### Volume per atom of Ba3Ti2SnO9 (Cmmm) as a function of strain along [100] under uniaxial stress

Which strain along [100] under uniaxial stress gives Ba3Ti2SnO9 (Cmmm) a volume per atom of 13.408 Å³ within 0.020 Å³? Calculations with r2SCAN in VASP answer this. Only -2.4, -1.2, 0, +1.2 and +2.4 % can be used as settings for the runs.

The search begins at 0 %, with a result of 13.231 Å³. The value so far is too low. Since stretching a crystal usually gives it more volume, the next run uses +1.2 %, which gives 13.318 Å³. A straight line through the last two results puts the target near +2.4 %. We run the nearest available setting, +2.4 %, and get 13.409 Å³. With the result this close to 13.408 Å³, within the tolerance, no further runs are needed. The search took three runs.